# Biaxial strain in the (001) plane as a means to set the volume per atom of SiSn (Pmma)

At which biaxial strain in the (001) plane does the volume per atom of SiSn (Pmma) reach 27.081 Å³, within 0.050 Å³? We answer this with PET-OMAD-S calculations in UPET. Calculations are available only at 0, +1.2, +2.4 and +3.6 %.

A first calculation at 0 % yields 26.646 Å³. The current value is too low, and stretching a crystal usually gives it more volume. The search therefore moves to +1.2 %, with 26.915 Å³. The last two results, joined by a straight line, meet the target near +1.9 %. At +2.4 %, the closest available setting, the value is 27.178 Å³. The neighbouring settings +1.2 % and +2.4 % bracket the target of 27.081 Å³, but neither result is within tolerance. The closest is +2.4 %, with 27.178 Å³. Linear interpolation between the two reaches the target at about +2.0 %.